The question is at which biaxial strain in the (110) plane the volume per atom of TiSiC2 (P-4m2) reaches 12.086 Å³, within 0.020 Å³. Calculations with PET-OMat-S in UPET 0.3.1 are used to answer it. The accessible settings are limited to -2, -1, 0, +1 and +2 %, and the answer is therefore confined to these values.

At +1 %, the result was 12.034 Å³. It is known that stretching a crystal usually gives it more volume. As the present value is too low, the search moved to +2 %, which gave 12.089 Å³. The target is thus met within the tolerance, and the search concludes. For a result of exactly 12.086 Å³, interpolation between the runs indicates about +1.95 %.